ScGaBi2O6 (R3): adjusting strain along [0001] under uniaxial stress to reach a set density

We looked for the strain along [0001] under uniaxial stress at which ScGaBi2O6 (R3) has a density of 7.847 g/cm³, to within 0.004 g/cm³, using PBE in CP2K 2026.2. Runs were only possible at -1.5, -1, -0.5 and 0 %.

Starting at 0 %, we obtained 7.791 g/cm³. Because stretching a crystal usually lowers its density and the last result was too low, the next setting followed directly: -1 %. Its run gave 7.845 g/cm³. This was close enough to 7.847 g/cm³, which ended the search after two runs.